**Finding the strain along [11-20] under uniaxial stress that gives TaSe2 (P6_3/mmc) a chosen density**

What strain along [11-20] under uniaxial stress gives TaSe2 (P6_3/mmc) a density of 8.479 g/cm³, within 0.008 g/cm³? r2SCAN+D3(BJ) calculations in the unnamed plane-wave code provide the answer. Calculations are available only at -3, -2, -1 and 0 %.

At 0 %, the first run gives 8.428 g/cm³. The value so far is too low. Since stretching a crystal usually lowers its density, the next setting is −2 %, which gives 8.529 g/cm³.

By a straight line through the last two points the target lies at about −1.0 %. The run at −1 %, nearest to it, gives 8.478 g/cm³. This is within the tolerance, so the search ends after three runs.

Below, each run appears in the order in which it was made.

| strain (%) | density (g/cm³) |
|---|---|
| 0 | 8.428 |
| −2 | 8.529 |
| −1 | 8.478 |